**Finding the share of Ta replaced by V that gives Ta2O5 (C2/c) its desired mean nearest-neighbour distance**

The aim here is to find the share of Ta replaced by V at which Ta2O5 (C2/c) attains a mean nearest-neighbour distance of 1.8439 Å, to within 0.0100 Å. The answer comes from calculations with r2SCAN, run in VASP. Calculations are available only at the following settings: 0, 25, 50, 75 and 100 %.

At 50 %, the starting point, the calculation returns 1.7994 Å. Because the value is below the target and its trend is not yet known, the next run is placed at 25 %. It gives 1.8421 Å. The value is acceptably close to 1.8439 Å, and no further runs are required.